## Screening crystals of four elements for a wanted mean nearest-neighbour distance

Among 11 crystals of four elements, we search for one with a mean nearest-neighbour distance of 1.816 Å within 0.030 Å, calculating each candidate separately with LDA in VASP 6.6.1. Each candidate's mean atomic mass is known in advance and is given in the following table.

| candidate | mean atomic mass (u) |
|---|---|
| MgZn3Se3S (Pm) | 61 |
| ZrHfGe2O8 (I-4m2) | 45 |
| HfTiGe2O6 (P4/mmm) | 47 |
| HfTiGe2O6 (Fm-3m) | 47 |
| Al4InSbAs4 (Imm2) | 64 |
| CrAgTeS (R3m) | 80 |
| BaZr2SnO6 (Pmm2) | 53 |
| AlGaSbP (Pm) | 62 |
| ReMoSeS3 (P3m1) | 76 |
| Mg2PbBiBr3 (P4/mmm) | 101 |
| ReWMo2O12 (Imm2) | 47 |

Among crystals of four elements, a higher mean atomic mass has mostly come with a larger mean nearest-neighbour distance in earlier results. The search used this to decide which candidate to try.

We start with BaZr2SnO6, which gives a mean nearest-neighbour distance of 2.143 Å. Since the value is too high, the next candidate is ZrHfGe2O8, with a lower mean atomic mass of 45 u. Its result is 1.800 Å. The search stopped here, since this crystal gives the required value within the tolerance.